For MnAlInNi (P4/mmm), I determine with PBE calculations in Quantum ESPRESSO 7.5 the biaxial strain in the (001) plane at which the volume per atom comes to 14.829 Å³ within 0.020 Å³. For this question I was limited to 0, +1, +2 and +3 %.

I start at +3 % and obtain 14.961 Å³.

At this point my result was too high. It is known that stretching a crystal usually gives it more volume, so the next setting I chose was +2 %, and it yielded 14.834 Å³.

This is close enough to 14.829 Å³ to meet the tolerance, and I stopped there.